Which pressure gives LaAlO3 (Imma) the wanted mean nearest-neighbour distance

Using VASP 6.6.1 with PBEsol, runs for LaAlO3 (Imma) at different values of pressure are made until the mean nearest-neighbour distance comes within 0.001 Å of 2.010 Å. Of all possible settings, only 0, 1.5, 3 and 4.5 GPa can be used in a run.

At 3 GPa, the first calculation returns 2.001 Å. Because pressure usually brings the atoms closer together, a value that is too low means stepping toward 1.5 GPa. Result: 2.006 Å. The target should fall at about 0.3 GPa, going by a straight line through the last two runs. 0 GPa is the nearest available choice and gives 2.010 Å. Close enough to 2.010 Å. Done after three runs.